We seek the strain along the line at right angles to a shortest lattice vector under uniaxial stress at which WS2 (single layer) attains a minimum direct gap of 1.80 eV, within 0.01 eV, using PBE calculations in SIESTA. Calculations are, however, available only at 0, +0.8, +1.6 and +3.2 %, so the answer must be drawn from these settings alone.

We begin at 0 %, which gives 1.85 eV. +0.8 % is taken next, because the first run, made at the outermost setting, returned a value that was too high and so left only one direction open. The value at +0.8 % is 1.81 eV. This falls within the tolerance, and the search concludes after two runs.